# Screening of crystals that contain palladium for a target volume per atom

It was to be determined which of 9 crystals that contain palladium has a volume per atom of 26.5 Å³ within 0.4 Å³. Candidates were calculated one after the other using VASP at the PBEsol level. The following table lists the candidates together with their known mean atomic mass.

```
candidate      structure  mean atomic mass (u)
Fe3Co3Pd              R3                  64.4
Fe2CoPd             R-3m                  69.3
Pd4Te5Se3             R3                 108.4
AuPdSn4Bi4            C2                 161.4
FeCoPd2          Heusler                  81.9
Co2PdS4           spinel                  50.4
PdIrSiGe          Pmn2_1                  99.8
Ag2Au3Pd2Si3        P2/m                 110.4
ZrPd3         Cu3Au type                 102.6
```

The selection is guided by earlier results for crystals that contain palladium, in which a higher mean atomic mass mostly went with a larger volume per atom. The first candidate was Pd4Te5Se3, for which a volume per atom of 22.0 Å³ was obtained. Since the last result was too low, a candidate with a higher mean atomic mass was taken. For AuPdSn4Bi4 (161.4 u), 26.3 Å³ was obtained. The target of 26.5 Å³ is thus met within the tolerance, and the search is concluded after two runs.